**Search over uniaxial strain along z for a prescribed volume per atom of SrTiO3 (cubic perovskite)**

This search determines the uniaxial strain along z that brings the volume per atom of SrTiO3 (cubic perovskite) to 11.58 Å³, within 0.02 Å³. Calculations use PBEsol and are performed in the unnamed code. Runs are available only at the following settings: -3, -2.4, -1.8, -1.2, -0.6 and 0 %.

At 0 %, the calculated value is 11.78 Å³.

As stretching a crystal usually gives it more volume, a value that is too high indicates on which side to continue. The next run uses -1.8 % and yields 11.57 Å³.

The tolerance is met. No further runs are made.